Calculations with PBE in GPAW are used to find the thickness of a film with (11-20) faces that brings the work function of TaN (WC type) to 4.401 eV, within 0.006 eV. All structures come from an earlier relaxation with PBEsol. Calculations are available only at the following settings: 4.4, 5.9, 7.3 and 8.8 Å.

The first run, at 4.4 Å, gives 4.172 eV. Since the first run sat at the edge of the available settings and fell short, the next run uses 5.9 Å from the remaining side. The result is 4.354 eV.

Moving further in the same direction, the run at 7.3 Å gives 4.404 eV. This is within the tolerance, which ends the search after three runs.